Let's find which biaxial strain in the (0001) plane brings the volume per atom of VReMo2S8 (P-6m2) to 17.56 Å³, within 0.05 Å³. The calculations use PBE+D3(BJ) in the unnamed code. The set of possible runs is limited to -2, -1, 0, +1 and +2 %.

Starting at 0 %, the result is 16.98 Å³.

The value so far is too low. We know that stretching a crystal usually gives it more volume, so the next setting should lie on the side that corrects this. That points to +1 %, which gives 17.26 Å³.

If we draw a straight line through the last two runs, it reaches the target at about +2.1 %. The nearest setting we can use is +2 %, and that gives 17.54 Å³.

That is within the tolerance, so the search ends here, after three runs.